**Adjusting biaxial strain in the (001) plane to reach a chosen density in Ga2In2Sb3As (Cm)**

The question is at which biaxial strain in the (001) plane the density of Ga2In2Sb3As (Cm) comes to 5.50 g/cm³, within 0.01 g/cm³. The runs use PET-OMat-S+D3(BJ) in UPET. The choice of setting is limited to 0, +0.5, +1 and +1.5 %.

The search starts at +1.5 %. The result is 5.47 g/cm³. The value so far is too low. Since stretching a crystal usually lowers its density, the next setting is +0.5 %. It gives 5.53 g/cm³.

Drawing a straight line through the last two results points to about +1.00 %. The next run is at +1 %, the nearest possible. It gives 5.50 g/cm³. This is close enough. The search stops.